Search over strain along [100] under uniaxial stress for ScAlIn2N4 (Cm): the transverse strain should come to 0.270 % within 0.060 %. Calculations: PBE, Quantum ESPRESSO 7.5. The available settings are -2, -1, +1 and +2 %, and no runs can be made at other values.

The first run, at +1 %, gives -0.300 %. Current value: too low. It is known that a crystal that is stretched in one direction usually shrinks across it. This points to -2 % as the next setting, and it gives 0.602 %. On a straight line through the last two runs, the target falls at about -0.9 %. The run at -1 %, closest to that, gives 0.300 %. That is near enough to 0.270 %, so the search ends after three runs.